**Adjusting pressure to reach a chosen mean nearest-neighbour distance in ScGa2InO6 (P3m1)**

For ScGa2InO6 (P3m1), the mean nearest-neighbour distance depends on the pressure. Runs with PBE in SIESTA 5.4.2 find the pressure that gives 2.0249 Å, within 0.0010 Å. Calculations can be done at 0, 2, 4 and 6 GPa and at no other setting.

Start at 0 GPa. The run gives 2.0407 Å. Result so far: too high. From physics, pressure usually brings the atoms closer together. The search therefore continues with 4 GPa, which gives 2.0246 Å. This matches 2.0249 Å within the tolerance. The search stops after two runs. Interpolation between the runs puts exactly 2.0249 Å at about 3.93 GPa.